# Tuning the change in volume per atom of Nb2WS6 (P-6m2) by pressure

Target: change in volume per atom of Nb2WS6 (P-6m2) equal to −2.738 %, within 0.200 %. The pressure needed is found from r2SCAN+D3(BJ) calculations in GPAW. Runs are possible only at the following settings: 0.5, 1, 1.5 and 2 GPa.

Run 1, at 2 GPa: −3.917 %.

Since the first run, at the outermost setting, came out too low, the search is confined to the settings on one side of it. The next run, at 1 GPa, gave −2.153 %.

The last two runs, joined by a straight line, put the target near 1.33 GPa. At 1.5 GPa, the nearest available setting, −3.067 % is obtained.

No available setting reaches −2.738 % within the tolerance. The target falls between the results at 1 GPa and 1.5 GPa, two neighbouring settings. Of these, 1.5 GPa is closer, with −3.067 %. A linear estimate between the two results places the target at about 1.32 GPa.

All runs are collected below in the order performed.

\begin{tabular}{lr}
\hline
pressure (GPa) & change in volume (\%) \\
\hline
2 & -3.917 \\
1 & -2.153 \\
1.5 & -3.067 \\
\hline
\end{tabular}